Target: a band gap of 0.25 eV for KAg3Se2 (C2/m), within 0.01 eV, reached by adjusting the biaxial strain in the (010) plane. Each run is an r2SCAN calculation in GPAW 26.7.0. Runs are restricted to the settings -1.5, 0, +1.5 and +3 %.

A first run at 0 % gives 0.29 eV.

The result exceeds the target. To learn the direction, a second run is made at +3 %. It gives 0.20 eV.

A straight line through the two latest results meets the target at about +1.3 %. The setting +1.5 % is taken as nearest and gives 0.25 eV.

With this, the target of 0.25 eV is matched within the tolerance. The search ends here.

The table below lists the runs described above, in the sequence in which they were performed.

```
strain (%)  band gap (eV)
0                    0.29
3                    0.20
1.5                  0.25
```